For NbWMo2 (P2/m), I searched for the biaxial strain in the (001) plane that sets its strain normal to the plane to -1.7 %, within 0.2 %, using PBE in VASP. I could only run the calculations at -2, -1, +1 and +2 %, so the answer has to come from those settings.

I began with +1 %, which gives -0.9 %. So far the value was too high. It is well established that a crystal that is stretched in a plane usually gets thinner across it, so the next setting to try was +2 %, and it gave -1.8 %. This is within the tolerance, so the search is over. Interpolated between the runs, the point of exactly -1.7 % comes at about +1.89 %.